# Mean nearest-neighbour distance of TiNiSi (Pnma) as a function of biaxial strain in the (100) plane

For TiNiSi (Pnma), which biaxial strain in the (100) plane gives a mean nearest-neighbour distance of 2.366 Å? Within 0.002 Å is close enough. Calculations with PET-MAD-S 1.6 in UPET will tell. The available settings are -1.5, 0, +1.5 and +3 %. No others can be run.

We start at +1.5 %. The result is 2.410 Å.

The result so far is too high. Physics gives a guide here: stretching a crystal usually moves its atoms apart. Following it, we choose -1.5 % and obtain 2.367 Å. The result falls within the tolerance. No further runs are needed.